Crystals that contain boron screened for band gap

The task is to find, among 12 crystals that contain boron, one with a band gap of 3.573 eV, within 0.200 eV. Candidates are calculated one by one with TPSS in VASP.

Earlier calculations give the mean nearest-neighbour distance for each candidate. The values are listed below.

| candidate | structure | mean nearest-neighbour distance (Å) |
|---|---|---|
| GaBPN | P3m1 | 1.78 |
| AlB3P4 | P-43m | 2.06 |
| ZrHfB2 | P4/mmm | 2.43 |
| AlB5N6 | R3 | 1.60 |
| B6Sb5As | P3m1 | 2.23 |
| YB6 | Pm-3m | 1.82 |
| Ga3BAs4 | P-43m | 2.28 |
| AlBN2 | Pca2_1 | 1.67 |
| AlIn3B2N6 | P31m | 1.77 |
| TaB | rock salt | 2.29 |
| BP | zinc blende | 1.97 |
| AlB3Sb4 | P-43m | 2.37 |

Earlier results for crystals that contain boron show that a larger mean nearest-neighbour distance mostly goes with a smaller band gap. This guides the choice among these candidates. The first candidate is YB6. Its band gap comes out at 0.000 eV. Since the result is too low, the next choice is AlB5N6, with a smaller mean nearest-neighbour distance of 1.60 Å. The calculation gives 5.236 eV. A linear estimate from the last two results points to a mean nearest-neighbour distance of about 1.67 Å. The closest candidate left is AlBN2, with 1.67 Å. Its result is 4.585 eV. Drawing a straight line through the last two points gives a mean nearest-neighbour distance near 1.78 Å. GaBPN, at 1.78 Å, is the nearest remaining choice. It yields 0.489 eV. A straight line through the last two results puts the target at a mean nearest-neighbour distance of about 1.70 Å. Of the remaining candidates, AlIn3B2N6 comes nearest, at 1.77 Å. It gives 0.646 eV. The range from 1.67 Å to 1.77 Å is where the wanted mean nearest-neighbour distance should lie. That range follows from the results so far and the rule that guided the search. It contains no untried candidate. The closest result was 4.585 eV, for AlBN2. The search ends here without a match.